## Adjusting the biaxial strain in the (001) plane to reach a required minimum direct gap of CdMoTeO6 (P-42_1m)

At which biaxial strain in the (001) plane does the minimum direct gap of CdMoTeO6 (P-42_1m) come to 3.227 eV, within 0.002 eV? This was determined from PBE+D3(BJ) calculations in VASP 6.6.1. Runs can only be performed at the following settings: -1.2, 0, +1.2 and +2.4 %.

The initial run was done at 0 % and yields 3.204 eV. Because the value lies below the target and the direction is unknown after one run, a run at +1.2 % followed. It gives 3.227 eV. The target of 3.227 eV is thus met within tolerance, and the search stops here.